We search 14 crystals of two elements for a Debye temperature of 332.61 K, within 30.00 K. Each candidate is calculated in turn with PET-OMat-S+D3(BJ) in UPET 0.3.1. The following table lists the mean nearest-neighbour distance of the candidates. All values come from earlier calculations.

```
candidate	mean nearest-neighbour distance (Å)
MgO (wurtzite)	1.9755
AlP (R-3m)	2.2937
Li2S (antifluorite)	2.4075
BP (zinc blende)	1.9494
GaF3 (R-3c)	1.9191
InAs (wurtzite)	2.6469
MgS (wurtzite)	2.4340
Na2S (antifluorite)	2.7885
MgO (rock salt)	2.1057
CsF (rock salt)	3.0244
HgTe (wurtzite)	2.8361
HgS (zinc blende)	2.5636
K2S (antifluorite)	3.1783
P2Se3 (R-3m)	2.5480
```

The choice follows a trend seen in earlier results for crystals of two elements. Those with a larger mean nearest-neighbour distance mostly have a lower Debye temperature.

The search begins with K2S, which gives a Debye temperature of 224.03 K.

Since the result is too low, CsF comes next. Its mean nearest-neighbour distance of 3.0244 Å is smaller. The calculation gives 167.93 K.

For CsF, the value moved away from the target, contrary to the rule of thumb. The mean nearest-neighbour distance alone does not decide the result. We continue. Since the result is too low, Na2S comes next. Its mean nearest-neighbour distance of 2.7885 Å is smaller. The calculation gives 350.55 K.

This meets the target of 332.61 K, so the search ends here.